This search looks for the pressure that brings the lattice parameter a of BaZr2PbO6 (Amm2) to 8.203 Å, with a tolerance of 0.010 Å, using PET-OMAD-S calculations run in UPET. The calculations are restricted to the following settings: 0, 3, 6, 9 and 12 GPa.

At 3 GPa, the starting point, the result is 8.259 Å. With the value too high, the choice of the next setting follows from the fact that pressure usually shortens the lattice parameters. Accordingly, 6 GPa is tried next, and it yields 8.208 Å. This is within the tolerance of the target, so the search ends here.